# Finding the strain along [0001] under uniaxial stress that gives SiGe (P3m1) a target uniaxial stress

This page tracks a search for the strain along [0001] under uniaxial stress that brings the uniaxial stress of SiGe (P3m1) to -1.7 GPa within 0.3 GPa, with each run done in VASP at the PBE level. The settings open to us are -2, -1, +1 and +2 %, and no runs are possible in between.

The first run, at +1 %, gives 1.5 GPa. Our current value is too high. Physics points the way here: more stretching needs more tensile stress. Following that, we moved to -1 % and obtained -1.6 GPa. This lies within the tolerance of the target, so the search ends here, after two runs.